### Which of the crystals of three elements meets a target bulk modulus

To find a bulk modulus of 224.8 GPa, within 8.0 GPa, among 13 crystals of three elements, we evaluate the candidates one at a time with PET-OMAD-S in UPET 0.3.1.

For each candidate, earlier calculations already provide the volume per atom. The following table summarises these values.

```
candidate     structure  volume per atom (Å³)
Mg3CdTe4             Cm                 33.57
TiV2Si6            C222                 12.89
VGaFe2          Heusler                 11.24
ZrHfSi4            F222                 16.01
Ba3Lu2S6         I4/mmm                 28.20
RuWMo2          Heusler                 15.04
Hf2VB6             R-3m                  9.11
InAuBi     half-Heusler                 25.95
Y2AgAu          Heusler                 22.54
Si3SnC4             R3m                 11.67
AlInF6              R-3                 12.92
Al4SbAs3             Cm                 24.35
TiNb2Ru3         P4/mmm                 14.99
```

Earlier results for crystals of three elements show that those with a larger volume per atom mostly have a lower bulk modulus, and this guides the choice of the next candidate.

First in line is Ba3Lu2S6, with a calculated bulk modulus of 49.4 GPa. The value lies below the target, and AlInF6, with a smaller volume per atom of 12.92 Å³, comes next. The calculation yields 30.4 GPa. The calculation for AlInF6 departs from the target instead of approaching it. Other factors besides the volume per atom clearly play a part, and the search proceeds. Since the value is too low, the search moves to VGaFe2, whose volume per atom is smaller at 11.24 Å³. Its result is 230.1 GPa. This crystal is the one the search looks for, so the search ends.